Crystals that contain barium: selection by density of states near the Fermi level

The aim was to find which of 12 crystals that contain barium had a density of states near the Fermi level of 0.405 states/eV per atom, within 0.020 states/eV per atom. The density of states near the Fermi level was calculated with PBEsol in GPAW for one candidate at a time. Structural relaxation had been carried out separately, with PBE, prior to these calculations.

The following table gives the mean atomic mass of each candidate, which was known before the search began.

```json
[
  {"candidate": "Ba3Hf3Al2N2 (P-4m2)", "mean atomic mass (u)": 103},
  {"candidate": "BaSrAl7Ge (P4mm)", "mean atomic mass (u)": 49},
  {"candidate": "BaSrCrBiSe6 (F-43m)", "mean atomic mass (u)": 96},
  {"candidate": "Ba2CaOsO6 (Fm-3m)", "mean atomic mass (u)": 60},
  {"candidate": "BaCo2CO (Fmmm)", "mean atomic mass (u)": 57},
  {"candidate": "Cs2BaHfS4 (P-3m1)", "mean atomic mass (u)": 89},
  {"candidate": "Ba2RuSnO6 (P4/mmm)", "mean atomic mass (u)": 59},
  {"candidate": "Ba2LaIrO6 (Fm-3m)", "mean atomic mass (u)": 70},
  {"candidate": "BaSrV2S6 (P-6m2)", "mean atomic mass (u)": 52},
  {"candidate": "Ba2TiNbO6 (Fm-3m)", "mean atomic mass (u)": 51},
  {"candidate": "Ba2RuPbO6 (C2/m)", "mean atomic mass (u)": 68},
  {"candidate": "BaIn4Si3 (P4/mmm)", "mean atomic mass (u)": 85}
]
```

The choice of candidates was guided by earlier results for crystals that contain barium, in which the density of states near the Fermi level was mostly higher where the mean atomic mass was higher. The search began with Ba2TiNbO6, which gave a density of states near the Fermi level of 0.216 states/eV per atom. Being too low, the result led to the choice of Ba2RuPbO6, a crystal with a higher mean atomic mass of 68 u, which yielded 0.392 states/eV per atom. With this result the search was complete, as the crystal met the target.